Calculations with PBEsol in FLEUR MaX-R8.1 are used to find the strain along the line at right angles to a shortest lattice vector under uniaxial stress at which the band gap of W2Te3Se (single layer) equals 1.028 eV to within 0.007 eV. The geometries were taken from a previous relaxation with PBE. The search is confined to 0, +0.75, +1.5 and +3 %, since runs are possible at these settings only.

The initial calculation is made at 0 % and returns 1.161 eV. Setting +1.5 % was chosen next. The first run, at the end of the available range, had given a value above the target, which leaves only settings on one side. The run with +1.5 % gives 1.092 eV.

A straight line through the last two runs reaches the target at about +2.89 %. The nearest available setting, +3 %, gives 1.025 eV. The search ends here, since the result is close enough to the target. Total: three runs.